This search concerned the biaxial strain in the (0001) plane needed for C (R-3m) to reach a volume per atom of 8.2 Å³, within 0.1 Å³. The volume per atom was calculated with optB88-vdW, using CP2K 2026.2. Only the settings -4.5, -3, -1.5 and 0 % were available for the runs.

The first value obtained, at 0 %, was 9.1 Å³. At this stage the result was too high. It is known that stretching a crystal usually gives it more volume, so the search moved to -3 %. There the value was 8.5 Å³.

A straight line through the last two runs reached the target at about -4.5 %. The nearest available setting was -4.5 %, which gave 8.2 Å³. The search was therefore finished, having reached 8.2 Å³ within the tolerance.